### Finding the share of Al replaced by In that gives Al3BSb2As2 (Amm2) a prescribed volume per atom

Calculations with PET-OMAD-S in UPET are used to determine the share of Al replaced by In at which the volume per atom of Al3BSb2As2 (Amm2) equals 25.910 Å³, within 0.300 Å³. Calculations can be carried out at the following settings only: 0, 33.3, 66.7 and 100 %.

First, the calculation is carried out at 0 %. The result is 23.110 Å³. At the first setting, which lies at one end of those available, the value is too low. It follows that the next candidate is 66.7 %. This run gives 25.414 Å³.

Since the last step did not go far enough, 100 % is tried next, in the same direction. The result is 26.808 Å³. No setting meets the tolerance. The neighbouring settings 66.7 % and 100 % give results on either side of 25.910 Å³, and the nearer of them, from 66.7 %, is 25.414 Å³. Linear interpolation between the two places the target at about 79 %.